Finding a crystal with a set band gap among crystals that contain nitrogen

Goal: find among 11 crystals that contain nitrogen a crystal whose band gap is 3.04 eV, within 0.08 eV. Each candidate was calculated separately with RPBE in PySCF. Structure relaxation had been done in advance, with PBE.

The table below gives the known mean atomic mass of each candidate.

| candidate | mean atomic mass (u) |
|---|---|
| GaN (rock salt) | 41.87 |
| ScAl2N3 (Cmc2_1) | 23.49 |
| AlIn3N4 (P3m1) | 53.43 |
| YAlInN3 (P3m1) | 45.45 |
| ScAlN2 (R-3m) | 24.99 |
| GaIn3N4 (P3m1) | 58.78 |
| Sc2AlN3 (P-3m1) | 26.49 |
| GaAlN2 (R-3m) | 31.18 |
| Sc2Al3GaN6 (C2/m) | 27.05 |
| Al2InN3 (Cmc2_1) | 35.13 |
| YScGaN3 (P3m1) | 40.93 |

We used a trend from earlier results for crystals that contain nitrogen: those with a higher mean atomic mass mostly have a smaller band gap.

A first calculation for YAlInN3 gave 1.63 eV. Too low. The next candidate, Sc2Al3GaN6, had a lower mean atomic mass of 27.05 u and came out at 1.78 eV. Since the result was too low, we chose ScAl2N3, with a lower mean atomic mass (23.49 u). Its result was 3.02 eV. The result was within the tolerance, and the search ended with this crystal.